Our question: which of 9 sodium-doped crystals has a change in volume per atom of 2.96 %, within 0.10 %? We calculate the change in volume per atom for one candidate at a time, with PET-OMAD-S in UPET.

We already know the distance to the site's neighbours of every candidate from earlier calculations. Here they are.

| candidate | crystal structure | defect | mean distance to neighbours (Å) |
|---|---|---|---|
| ZrNi2 | cubic Laves | Na-doped, cell of 24 atoms | 2.8800 |
| HfTaNbC3 | P3m1 | Na-doped, cell of 24 atoms | 2.3439 |
| ZrHfN2 | P4/mmm | Na-doped, cell of 32 atoms | 2.3236 |
| RuO2 | P4_2/mnm | Na-doped, cell of 24 atoms | 2.1878 |
| KHg2 | Imma | Na-doped, cell of 24 atoms | 3.7011 |
| SrAlAg2Sb | I4mm | Na-doped, cell of 25 atoms | 3.5289 |
| ZrTi2N3 | I4/mmm | Na-doped, cell of 30 atoms | 2.2713 |
| KHF2 | I4/mcm | Na-doped, cell of 32 atoms | 2.5778 |
| SrCl2 | fluorite | Na-doped, cell of 48 atoms | 3.0283 |

We can use a trend seen in sodium-doped crystals. Those with a larger distance to the site's neighbours mostly have a smaller change in volume per atom.

Our first calculation is for Na-doped ZrHfN2. It gives 0.21 %. With the result below the target, the search moved to Na-doped RuO2, whose distance to the site's neighbours is smaller at 2.1878 Å, and obtained 2.91 %. This crystal meets the target, 2.96 %, and we stop after two runs.